# Which of the crystals of four elements has the wanted elastic constant C33

Among 10 crystals of four elements, we look for an elastic constant C33 of 378.81 GPa within 20.00 GPa. Candidates are run one after another, with SevenNet-l3i5 in SevenNet 0.13.0.

Earlier calculations provide the following values of mean nearest-neighbour distance for the candidates.

```
candidate   structure  mean nearest-neighbour distance (Å)
LaY2TiO6         P3m1                                 2.24
Ba2HfGeO6      P4/mmm                                 2.17
Mg2ZnCdSe4     P4/mmm                                 2.78
LiZrSiAs       P4/nmm                                 2.64
Ta2NbVC4        P-6m2                                 2.23
TiAl3Ni3W         R3m                                 2.48
Ta2VCN2          P3m1                                 2.17
HfTi4V2N7         R3m                                 2.11
Fe3NiPtRu        P4mm                                 2.45
Zr2TiN2O       I4/mmm                                 2.22
```

Among crystals of four elements, mean nearest-neighbour distance and elastic constant C33 mostly move in opposite directions: a larger mean nearest-neighbour distance tends to mean a lower elastic constant C33. This guides our choice. We start with TiAl3Ni3W, which gives 275.53 GPa. This is too low, so we pick a crystal with a smaller mean nearest-neighbour distance: Fe3NiPtRu, at 2.45 Å. It gives 384.64 GPa. This crystal is the one we were looking for.